Search over strain along [001] under uniaxial stress for the target density of In2Cu (antifluorite)

Runs with LDA in CP2K determine at which strain along [001] under uniaxial stress the density of In2Cu (antifluorite) equals 8.086 g/cm³, within 0.005 g/cm³. Our setup supports runs at -0.8, 0, +0.8 and +1.6 % only.

At 0 %, the first calculation yields 8.147 g/cm³. Because stretching a crystal usually lowers its density, a result that is too high points to +1.6 % as the next setting. That run gives 8.087 g/cm³. This lies within the tolerance of the target, so the search ends here.